Tuning the strain normal to the plane of MnFe3 (Pmm2) by biaxial strain in the (010) plane

Search for the biaxial strain in the (010) plane that brings the strain normal to the plane of MnFe3 (Pmm2) to −0.34 %, within 0.08 %. The values are calculated with PBE in GPAW. The calculations can be done at -1.6, -0.8, +0.8 and +1.6 % and at no other setting.

Start at +1.6 %. Result: −0.79 %. Because a crystal that is stretched in a plane usually gets thinner across it and the current value is too low, the next setting to try is −0.8 %. This yields 0.39 %. Draw a straight line through the last two results. It meets the target at roughly +0.68 %. Next run: +0.8 %, giving −0.39 %. The tolerance is met. The search stops here.